**Ca3PCl3 (Pm-3m): finding the shear strain between [110] and [001] that gives a chosen minimum direct gap**

This section determines the shear strain between [110] and [001] at which Ca3PCl3 (Pm-3m) attains a minimum direct gap of 1.774 eV, with a tolerance of 0.007 eV. All runs use PBE+D3 in Quantum ESPRESSO. Runs are possible at 0, +1.2, +2.4 and +3.6 % and at no other setting.

The search starts at +3.6 %, where the value is 1.683 eV. With the first run at the edge of the range and its value too low, one side of the range is closed. The next run is at +2.4 %. Its value is 1.721 eV. A straight line through the last two runs reaches the target at about +0.7 %. The nearest available setting is +1.2 %, and it gives 1.758 eV. The direction was right, but the step was too short. At 0 %, further along, the value is 1.792 eV. Between the neighbouring settings 0 % and +1.2 %, the result passes the target of 1.774 eV. Neither setting comes within the tolerance. The closest value belongs to +1.2 % and is 1.758 eV. An estimate by straight-line interpolation gives about +0.6 % for the target.